## Finding the strain along [11-20] under uniaxial stress that gives La2O3 (P-3m1) the transverse strain I want

The aim is to locate the strain along [11-20] under uniaxial stress for which the transverse strain of La2O3 (P-3m1) comes to 0.5 % within 0.1 %, using PBEsol in SIESTA 5.4.2. Only -2, -1, +1 and +2 % are available as settings for the runs.

A first calculation at −2 % comes out at 0.9 %. At this point the result is too high. We know that a crystal that is stretched in one direction usually shrinks across it, so the search moves to −1 %, and that run gives 0.4 %. This is close enough to the target of 0.5 %, and the search ends after two runs. Between the runs, an interpolation puts the exact value of 0.5 % at roughly −1.20 %.